Screening crystals that contain selenium for a target mean nearest-neighbour distance

Of 13 crystals that contain selenium, which reaches a mean nearest-neighbour distance of 2.879 Å (tolerance 0.020 Å)? Each candidate is calculated in turn with optB88-vdW in CP2K. Each candidate's mean atomic mass is already available:

| candidate | mean atomic mass (u) |
|---|---|
| HfSe2 (P6_3/mmc) | 112.1 |
| Cd4TeSe3 (P-43m) | 101.8 |
| InSe (P6_3/mmc) | 96.9 |
| W2TeSe3 (Cm) | 122.0 |
| InTlSe2 (I4/mcm) | 119.3 |
| Pb4TeSe2S (Pm) | 143.3 |
| Sc2TeSe2 (R3m) | 75.1 |
| ReMoSe4 (Cm) | 99.7 |
| SnPbSe2 (R-3m) | 121.0 |
| Ga4TeSeS2 (P3m1) | 68.7 |
| NbSnSe3S (P3m1) | 80.1 |
| Zr2HfTiSe8 (P2/m) | 86.7 |
| Al2Au2SeS3 (C2) | 77.9 |

The choice of candidate relies on earlier results for crystals that contain selenium, in which a higher mean atomic mass mostly came with a larger mean nearest-neighbour distance.

Run 1: Cd4TeSe3. Result 2.723 Å. Since the value is below the target, InTlSe2 follows, with its higher mean atomic mass of 119.3 u. It gives 2.877 Å. This crystal is the one sought. Search complete.